At which strain along [110] under uniaxial stress does the band gap of C (diamond) come to 4.045 eV, within 0.005 eV? This is determined with LDA in Elk 10.4.9. Relaxation of the structures had been carried out beforehand with r2SCAN. Calculations are available for -1.5, -1, -0.5 and 0 % only.

The search is started at 0 %, which gives 4.116 eV. The first run was made at the extreme setting and gave a value that is too high, so only settings on one side remain. The next run, at −0.5 %, gives 4.082 eV. From the last two runs, a straight line suggests about −1.04 %. The closest setting available is −1 %, which yields 4.045 eV. This result lies within the tolerance, so no further runs are made.